Looking for an ionisation energy of 4.872 eV within 0.040 eV among 11 films with (10-10) faces, calculating one candidate at a time with PBE in GPAW. All geometries had been relaxed with LDA before this step. Below is the band gap per candidate, as found in earlier calculations.

```
candidate,crystal structure,film,band gap (eV)
Al4As3N(10-10),–,"14 Å, N at the surface",1.030
GaAs(10-10),–,"10 Å, As at the surface",1.093
Ga3SbAs2(10-10),–,"10 Å, Sb at the surface",0.254
Ga3As2P(10-10),–,"10 Å, P at the surface",1.307
GaInO3(10-10),P6_3/mmc,11.4 Å,1.241
Al4SbAs3(10-10),–,"14 Å, Sb at the surface",0.674
Ga3As2N(10-10),–,"10 Å, N at the surface",0.232
Al4As3P(10-10),–,"14 Å, P at the surface",1.585
GaP(10-10),wurtzite,6.6 Å,1.464
CdTe(10-10),wurtzite,15.7 Å,1.238
AlAs(10-10),–,"14 Å, As at the surface",1.479
```

Among films with (10-10) faces, a larger band gap mostly goes with a higher ionisation energy in earlier results. We use that to guide the choice. The first run is CdTe(10-10), giving 5.169 eV. Since the value exceeds the target, the next candidate is Al4As3N(10-10), whose band gap is smaller at 1.030 eV. Its result is 4.716 eV. A straight line through the last two results puts the target at a band gap of about 1.102 eV. Of those left, GaAs(10-10) (1.093 eV) is closest, and it gives 4.889 eV. That settles it: this is the crystal we were looking for.